At which biaxial strain in the (0001) plane does the volume per atom of TcN (NiAs type) come to 9.916 Å³, within 0.020 Å³? We answer this with CHGNet 0.3.0 calculations in the chgnet package. Calculations are available only at -1.2, 0, +1.2 and +2.4 %.

We begin at 0 %, which gives 9.812 Å³. It is known that stretching a crystal usually gives it more volume. As the result was too low, the search moved to +2.4 % and obtained 10.014 Å³. A straight line through the last two runs reaches the target at about +1.2 %. The nearest available setting, +1.2 %, gives 9.922 Å³. The target of 9.916 Å³ is thus met within the tolerance, and the search stops here.